For ZnGeP2 (I-42d), the biaxial strain in the (110) plane is sought at which a density of 4.14 g/cm³ is obtained, with a tolerance of 0.01 g/cm³. All runs were carried out with GAM in VASP. Runs can be carried out at -1.5, -1, -0.5 and 0 % and at no other settings.

Starting at 0 %, the calculation yields 4.05 g/cm³.

The last value was found to be too low. This points to the side of -0.5 %, because stretching a crystal usually lowers its density, and a value of 4.08 g/cm³ was obtained with that setting.

Assuming a linear dependence between the last two points, the target would be reached at about -1.50 %. At -1.5 %, the nearest setting available, 4.14 g/cm³ is obtained.

The result therefore agrees with the target of 4.14 g/cm³ within the tolerance, so no further runs were made. In total, three runs were required.

The calculations discussed in this section are collected below, listed in the order in which they were made.

| strain (%) | density (g/cm³) |
|---|---|
| 0 | 4.05 |
| -0.5 | 4.08 |
| -1.5 | 4.14 |